Among 12 crystals of space group R-3m, we seek one with a minimum direct gap of 4.07 eV within 0.20 eV. The minimum direct gap is calculated for one candidate at a time with LAK in VASP 6.6.1. The crystal structures entering these calculations had been optimized with r2SCAN. Known values of mean atomic mass for the candidates are given below.

| candidate | mean atomic mass (u) |
|---|---|
| Al4InN5 | 29.28 |
| MgO | 20.15 |
| LaCuO2 | 58.61 |
| NaInSe2 | 73.94 |
| MgCdS2 | 50.21 |
| MgCdO2 | 42.18 |
| MgCdSe2 | 73.66 |
| KYS2 | 48.03 |
| Y4HfSi3O14 | 38.29 |
| SiGe | 50.36 |
| Pb2SeS | 131.36 |
| NaBiTe2 | 121.79 |

The choice of the next candidate is informed by earlier results for crystals of space group R-3m, in which the minimum direct gap tends to be smaller where the mean atomic mass is higher.

1. Calculation of the minimum direct gap of MgCdO2, the first candidate, gives 2.69 eV.
2. This result is too low, so a crystal with a lower mean atomic mass is chosen next: Al4InN5, with a mean atomic mass of 29.28 u. It gives 4.14 eV.

With this result, the desired crystal has been found after two runs in total.